# Biaxial strain in the (0001) plane as a control on the Fermi velocity of Ca2P (R-3m)

Using r2SCAN+D3(BJ) in GPAW, we searched for the biaxial strain in the (0001) plane giving a Fermi velocity of 3.588 ×10⁵ m/s for Ca2P (R-3m), to within 0.009 ×10⁵ m/s. Only the settings -1.5, -1, -0.5 and 0 % were accessible to the calculations.

The search began at 0 %, with a result of 3.525 ×10⁵ m/s. With the first run at one end of the range and its value too low, the remaining settings all lay on one side. We ran -0.5 % next and obtained 3.586 ×10⁵ m/s. This was within the tolerance, and the search ended after two runs.